Aim of this series: the biaxial strain in the (0001) plane giving In2SbAs (R3m) a strain normal to the plane of −0.875 % within 0.200 %, found from runs with PBEsol in VASP. Settings available for the runs: -2.4, -1.2, +1.2 and +2.4 %. Nothing in between could be run.

First run at −1.2 %: 0.758 %.

So far the result was too high. It is known that a crystal that is stretched in a plane usually gets thinner across it. On that basis +1.2 % was chosen next. It gave −0.745 %.

This result was close enough to the target of −0.875 %, within the tolerance, and the search was finished.